For ZrO2 (Pbcn), the aim is to find the shear strain between [100] and [001] at which the band gap comes to 3.742 eV, within 0.003 eV, using PBEsol calculations in GPAW. Only the settings 0, +2.25, +4.5 and +6.75 % were available for the runs.

A first run is made at 0 % and gives 3.749 eV. A value that is too high at an end of the range leaves just one direction to go. So the search moves to +4.5 %. This run gives 3.705 eV. Since the results at 0 % and +4.5 % bracket the target, +2.25 % is tried next and gives 3.741 eV. This is within the tolerance, so the search ends here. Interpolating between the runs gives about +1.97 % as the setting for exactly 3.742 eV.

The complete set of runs, arranged in the order in which they were made, is given in the table that follows.

```
strain (%),band gap (eV)
0,3.749
4.5,3.705
2.25,3.741
```